## Share of Na replaced by Li and the volume per atom of Na4AgBr2Cl3 (Immm)

For Na4AgBr2Cl3 (Immm), the share of Na replaced by Li is sought at which the volume per atom equals 22.6 Å³, with a tolerance of 0.2 Å³. The values are obtained from calculations with PET-MAD-S 1.6 in UPET 0.3.1. Calculations can be performed only at the following settings: 0, 25, 50, 75 and 100 %.

An initial calculation at 100 % yields 19.5 Å³. At the limit of the range the value obtained was lower than required. The search therefore moves inward to 75 %, for which the calculation gives 20.7 Å³.

A linear estimate based on the last two results places the target near 35 %. The run is therefore made at 25 %, the closest available setting, and yields 22.5 Å³. With this result the target of 22.6 Å³ is met within the tolerance, and the search is complete.